The aim was to find the strain along [111] under uniaxial stress that brings the mean nearest-neighbour distance of LaAlO3 (cubic perovskite) to 2.018 Å, within 0.001 Å. The calculations used LDA in Quantum ESPRESSO. Runs can be performed at -3, -1.5, 0, +1.5 and +3 %, and at no other setting.

We started at −3 % and obtained 2.010 Å.

So far the result is too low. It is known that stretching a crystal usually moves its atoms apart. The search therefore moves to −1.5 %. There the value is 2.018 Å.

This lies within the tolerance of the target value. No further runs are needed.